For ZrHfPb2O6 (Pmm2), the biaxial strain in the (001) plane is sought that yields a mean nearest-neighbour distance of 2.1384 Å, with a tolerance of 0.0020 Å. Answers are obtained from r2SCAN calculations carried out with VASP 6.6.1. Calculations could be carried out only at -2, -1, 0, +1 and +2 %.

A first calculation is made at 0 %, giving 2.1347 Å. The current value is too low. As stretching a crystal usually moves its atoms apart, the appropriate next setting is +1 %, for which the calculation returned 2.1435 Å. The search concludes without a suitable setting. Between the neighbouring settings 0 % and +1 % the result passes through the target of 2.1384 Å, yet neither value is within the tolerance. Of the two, 0 % comes closest, with 2.1347 Å, and a linear estimate places the target at roughly +0.4 %.